**Picking out one of the crystals of space group P6_3mc that contain carbon by its Young's modulus**

The aim is to find, among 13 crystals of space group P6_3mc that contain carbon, a crystal whose Young's modulus is 294.49 GPa to within 9.00 GPa. Each candidate is calculated in turn with PBEsol using the unnamed plane-wave code. Here are the values of volume per atom for the candidates, all from earlier calculations:

| candidate | volume per atom (Å³) |
|---|---|
| ZrTaAlC | 15.372 |
| YGaCO | 13.457 |
| ZrSiC2 | 13.178 |
| GeC | 11.883 |
| TiMoSiC | 12.474 |
| MoSiC2 | 11.482 |
| SnC | 15.923 |
| GeSn2C | 21.788 |
| TiSiC2 | 11.543 |
| YAlCO | 13.204 |
| YInCO | 15.381 |
| WSiC2 | 11.530 |
| SiC | 10.334 |

In earlier results for crystals of space group P6_3mc that contain carbon, those with a larger volume per atom have mostly had a lower Young's modulus, and this guides the choice here.

Starting with SiC, the calculation gives 435.78 GPa. As the result lies above the target, the search continues with YInCO, where the volume per atom is larger at 15.381 Å³, and obtains 181.30 GPa. Drawing a straight line through the two most recent results suggests a volume per atom near 13.136 Å³, so the next candidate is ZrSiC2, with 13.178 Å³, which yields 122.30 GPa. This is a step away from the target for ZrSiC2, which the rule of thumb did not predict, so the volume per atom is not the whole story. The search continues with the remaining candidates. Being too low, this calls for a candidate with a volume per atom that is smaller. WSiC2, at 11.530 Å³, gives 295.42 GPa. This is the one we were after, which ends the search after four runs.